## Finding the strain along [110] under uniaxial stress that gives Si (diamond) the transverse strain we want

Which strain along [110] under uniaxial stress gives Si (diamond) a transverse strain of 0.5 %, to within 0.1 %? We find out by calculating with spline MEAM in LAMMPS 22 Jul 2025. We can only run calculations at -2, -1, +1 and +2 %, so those are the settings we have to work with.

At −1 %, our first calculation gives 0.2 %.

Right now we are too low. Here the physics helps: a crystal that is stretched in one direction usually shrinks across it. That points us to −2 %, which gives 0.5 %.

This one lands close enough to 0.5 %, inside the tolerance, and the search ends.